The question is which of 10 crystals of space group P-3m1 has a Fermi velocity of 8.2 ×10⁵ m/s, to within 0.2 ×10⁵ m/s. To answer it, we calculate the Fermi velocity candidate by candidate, using PBE in Elk 10.4.9. The crystal structures themselves come from an earlier relaxation with PBEsol, a separate method. We already have the mean atomic mass for all candidates, as listed here:

| candidate | mean atomic mass (u) |
|---|---|
| CuAgGe2 | 79.17 |
| CrNiP2 | 43.16 |
| TiNbC2 | 41.20 |
| ZnAl2Pt | 78.61 |
| TiMoC2 | 41.96 |
| ZrNbC2 | 52.04 |
| Al2Ni | 37.55 |
| HfNbC2 | 73.85 |
| BaSi2 | 64.50 |
| VMoC2 | 42.73 |

Earlier results for crystals of space group P-3m1 show that those with a higher mean atomic mass mostly have a higher Fermi velocity. We use this to guide our choice.

We start with CuAgGe2. Its Fermi velocity comes out as 9.2 ×10⁵ m/s. We are above the target, which points to a lower mean atomic mass. The next candidate is HfNbC2, with a mean atomic mass of 73.85 u, and it gives 5.3 ×10⁵ m/s. A linear estimate based on the last two results points to a mean atomic mass of about 77.81 u. We pick ZnAl2Pt, whose mean atomic mass of 78.61 u is nearest among the remaining crystals, and get 8.3 ×10⁵ m/s. We have found our crystal, so the search is finished.